### Finding the share of N replaced by C that gives TiNbN2 (P4/mmm) the wanted density of states near the Fermi level

We look for the share of N replaced by C at which TiNbN2 (P4/mmm) has a density of states near the Fermi level of 0.343 states/eV per atom, within 0.007 states/eV per atom, and run PBEsol calculations in VASP 6.6.1 to find it. The workflow accepts only 0, 25, 50, 75 and 100 % as settings, so the answer has to come from this list.

Our first run uses 75 % and returns 0.325 states/eV per atom. The value is too low. With only one run we cannot tell the direction, so a second run at 25 % follows and gives 0.419 states/eV per atom.

The runs at 25 % and 75 % enclose the target, so we pick 50 % between them and obtain 0.346 states/eV per atom. That is within the tolerance, so no further runs are needed. Interpolating between the runs, exactly 0.343 states/eV per atom lies at about 53.6 %.